### Finding the biaxial strain in the (0001) plane that gives MgZnO2 (P-6m2) a set elastic constant C33

Find, with PBEsol in Quantum ESPRESSO, the biaxial strain in the (0001) plane that gives MgZnO2 (P-6m2) an elastic constant C33 of 210 GPa within 2 GPa. Runs are possible only at -3, -2, -1 and 0 %.

First, at 0 %, the result is 223 GPa. Since the first run, at an end setting, already gave a value that is too high, only one side is left. Next: -2 %, giving 199 GPa. The last two runs, joined by a straight line, point to about -1.1 %. At -1 %, the closest available, the result is 211 GPa. The result is close enough to 210 GPa, so the search is complete after three runs.

The table below gathers these runs in sequence.

\begin{tabular}{lr}
\hline
strain (\%) & C33 (GPa) \\
\hline
0 & 223 \\
-2 & 199 \\
-1 & 211 \\
\hline
\end{tabular}